To identify a crystal with an effective electron mass of 0.31 mₑ (tolerance 0.01 mₑ) among 9 crystals that contain bromine, WC calculations were run in FLEUR MaX-R8.1 for one candidate at a time. Prior to these calculations, the structures were relaxed with r2SCAN. Earlier calculations had given the band gap of every candidate. These values are collected in the following table.

| candidate | structure | band gap (eV) |
|---|---|---|
| CsRbCd2Br6 | Fm-3m | 0.65 |
| Rb3BrO | Pm-3m | 0.47 |
| Li3BrO | Pm-3m | 4.33 |
| Sc3C2Br | P-3m1 | 0.52 |
| K3BrO | Pm-3m | 0.97 |
| AcBr3 | P6_3/m | 4.01 |
| SrCa2AsBr3 | P4/mmm | 1.31 |
| Sr3AsBr3 | Pm-3m | 1.47 |
| Cs2IBr | P4/mmm | 3.60 |

Earlier results for crystals that contain bromine had shown a tendency for those with a larger band gap to have a larger effective electron mass as well, and the search made use of this.

A first calculation for Sc3C2Br yielded an effective electron mass of 0.39 mₑ.

The next candidate, Rb3BrO, was chosen for its smaller band gap of 0.47 eV, because the previous value was too high. It gave 0.31 mₑ.

With this result, the crystal that was looked for had been found.